The search covers 12 crystals that contain phosphorus and looks for a minimum direct gap of 3.97 eV within 0.10 eV. Each candidate is calculated in turn with r2SCAN+D3(BJ)-ATM in the unnamed plane-wave code.

Each candidate is listed with its known mean atomic mass:

```json
[
  {"candidate": "InP (zinc blende)", "mean atomic mass (u)": 73},
  {"candidate": "Ga3Sb2P (Imm2)", "mean atomic mass (u)": 81},
  {"candidate": "TiPBr (P3m1)", "mean atomic mass (u)": 53},
  {"candidate": "BP (zinc blende)", "mean atomic mass (u)": 21},
  {"candidate": "Al3GaSb2AsP (Pm)", "mean atomic mass (u)": 63},
  {"candidate": "Ga2AsP (Pmn2_1)", "mean atomic mass (u)": 61},
  {"candidate": "GaP (zinc blende)", "mean atomic mass (u)": 50},
  {"candidate": "AlP (zinc blende)", "mean atomic mass (u)": 29},
  {"candidate": "AlP (wurtzite)", "mean atomic mass (u)": 29},
  {"candidate": "ZnSnAsP (R3m)", "mean atomic mass (u)": 72},
  {"candidate": "Al3CuP2Se2 (P-4m2)", "mean atomic mass (u)": 46},
  {"candidate": "B6Sb5P (P31m)", "mean atomic mass (u)": 59}
]
```

In earlier results on crystals that contain phosphorus, mean atomic masses and minimum direct gaps mostly move in opposite directions, a higher mean atomic mass going with a smaller minimum direct gap. The search relies on this.

First, GaP is calculated. Its minimum direct gap is 2.45 eV. This is too low, so the next candidate has a lower mean atomic mass: AlP (zinc blende), with 29 u. It gives 4.00 eV. The crystal therefore meets the target 3.97 eV, which completes the search.